## Sifting through crystals that contain antimony for a given density

Among 11 crystals that contain antimony, the aim is one with a density of 7.763 g/cm³, give or take 0.100 g/cm³. The density is calculated with PBE in VASP 6.6.1 for one candidate after another. Known values of mean atomic mass for all candidates are collected below.

| candidate | structure | mean atomic mass (u) |
|---|---|---|
| In2Sb2Te5Se | Cm | 119.01 |
| NaSb | zinc blende | 72.38 |
| ScGeSbTe4 | Cccm | 107.11 |
| Al2Ga4SbAs2P3 | Cm | 58.12 |
| HfSb | CsCl type | 150.12 |
| Al2GaBSb4 | Pm | 77.69 |
| AlIn3Sb4 | P3m1 | 107.31 |
| Sn4Sb2BrCl | P2/m | 104.21 |
| CoSb2O4 | P4_2/mbc | 52.35 |
| In5BiSb4 | R3m | 127.01 |
| GaSb | NiAs type | 95.74 |

Among crystals that contain antimony, a higher mean atomic mass has mostly gone together with a higher density in earlier results, and that pattern guides the search. To begin, Sn4Sb2BrCl is calculated. Its density is 5.486 g/cm³. Since the value is below the target, In5BiSb4 follows, its mean atomic mass of 127.01 u being higher. It returns 5.662 g/cm³. To bring the value up, a crystal with a higher mean atomic mass is chosen: HfSb, at 150.12 u. It gives 11.189 g/cm³. After three runs, the search ends without a match. Judging by the results so far and the rule that steered the search, the crystal being sought should have a mean atomic mass between 127.01 u and 150.12 u, yet none of the untried candidates falls in that range. The nearest result came from In5BiSb4, at 5.662 g/cm³.